Which of the crystals that contain lithium comes closest to the wanted transverse speed of sound

The question here is which of 16 crystals that contain lithium has a transverse speed of sound of 3.262 km/s, within 0.070 km/s, where the transverse speed of sound is calculated with PBE in VASP one candidate at a time.

Each candidate's mean atomic mass is known in advance, as shown in the following table.

| candidate | structure | mean atomic mass (u) |
|---|---|---|
| LiInS | P4/mmm | 51.27 |
| LiBr | rock salt | 43.42 |
| Li2AgAs | Cmcm | 49.17 |
| LiAgO | I4/mmm | 43.60 |
| LiInTe2 | I-42d | 94.24 |
| Na2LiGa3Se3S3 | P31m | 49.60 |
| LiCuHgI4 | P222 | 111.24 |
| Na2LiAlF6 | Fm-3m | 19.39 |
| Li4Mg3Bi | Im-3m | 38.71 |
| LiBeAs | P6_3/mmc | 30.29 |
| NaLiTe | P4/nmm | 52.51 |
| NaLiTa2O6 | R3 | 48.78 |
| LiMg2Hg | Heusler | 64.03 |
| Na3LiBrCl3 | R3m | 32.77 |
| Na2LiInP2 | P-4m2 | 38.28 |
| Ba2Li2AsP | Pmm2 | 65.74 |

Since earlier results for crystals that contain lithium show that those with a higher mean atomic mass mostly have a lower transverse speed of sound, we let the mean atomic mass guide which candidate comes next.

The search begins with Li2AgAs, at 1.754 km/s.

Because the result is too low, we choose Na2LiAlF6 next, whose mean atomic mass of 19.39 u is lower. Its value is 3.403 km/s.

The linear estimate from the last two results is a mean atomic mass of about 21.94 u, so we take LiBeAs, whose mean atomic mass of 30.29 u is nearest among those left. It gives 3.319 km/s.

That matches the target of 3.262 km/s closely enough, and this crystal is the one the search was after.